Lattice parameter a of HfC (zinc blende) as a function of pressure

The question is this. At what pressure does the lattice parameter a of HfC (zinc blende) reach 4.890 Å, within 0.005 Å? We answer it with LDA calculations in GPAW. Bear in mind that the runs are limited to 0, 4, 8 and 12 GPa.

The first run is at 0 GPa. It gives 4.961 Å. The result so far is too high. Physics gives a guide here: pressure usually shortens the lattice parameters. Following it, we choose 4 GPa and obtain 4.924 Å. Fit a straight line to the last two points. It meets the target at about 7.7 GPa. So the next run is at 8 GPa, the nearest setting, and gives 4.891 Å. This is within the tolerance, so the search ends.